The question now is at which pressure the minimum direct gap of YCuO2 (P6_3/mmc) reaches 2.830 eV, to within 0.009 eV. I answer it with PBE calculations in VASP 6.6.1. Runs are possible at 0, 3, 6 and 9 GPa, and at no other settings.

To start, I take 0 GPa and get 2.644 eV.

Since the first run sat at the edge of the range and fell short, I can only move in one direction. I take 6 GPa and obtain 2.801 eV.

The value moved towards the target without reaching it, so I go further, to 9 GPa. It gives 2.833 eV.

The result lies within the tolerance of the target, so I am done after three runs.

Interpolating between the runs, I would expect exactly 2.830 eV at about 8.72 GPa.

Here I summarise all of the runs above, keeping the order in which I made them.

| pressure (GPa) | minimum direct gap (eV) |
|---|---|
| 0 | 2.644 |
| 6 | 2.801 |
| 9 | 2.833 |